We are looking for a crystal with a volume per atom of 20.7 Å³, within 0.6 Å³, among 11 crystals of space group Amm2. The volume per atom of each candidate is calculated with rev-vdW-DF2 in Quantum ESPRESSO 7.5, one by one.

Each candidate's mean atomic mass is known in advance, as the table shows:

```
candidate,mean atomic mass (u)
Sn2TeSe,111
SnPbSe2,121
InB7N8,19
Sn2SeS,87
Al3B3PN5,18
Ti4Te3SeC2,68
InAgBrCl,85
Al2PN,25
Cd2SeS,84
Ti4TeSe3C2,58
AlB5P6,22
```

For crystals of space group Amm2, earlier results show that mean atomic mass and volume per atom tend to rise together: a higher mean atomic mass mostly means a larger volume per atom. We use this to pick the next candidate.

Our first calculation, for InAgBrCl, gives 28.1 Å³.

The value lies above the target. A crystal with a lower mean atomic mass should help, so Ti4TeSe3C2 (58 u) is next, giving 20.3 Å³.

This crystal fits the target of 20.7 Å³, and the search ends here.